**Tuning Ta2O5 (C2/m) to a wanted volume per atom by varying the biaxial strain in the (100) plane**

The question is at which biaxial strain in the (100) plane the volume per atom of Ta2O5 (C2/m) reaches 18.30 Å³, within 0.04 Å³. I answered it with PBE calculations in GPAW. The choice is limited to -1, 0, +1 and +2 %, so any answer has to be one of those.

Starting at 0 %, the run gives 18.56 Å³. The value so far is too high. Since stretching a crystal usually gives it more volume, the next setting to try is -1 %, and that gives 18.28 Å³. The result is within the tolerance around the target, which ends the search after two runs. An interpolation between the runs puts exactly 18.30 Å³ near -0.93 %.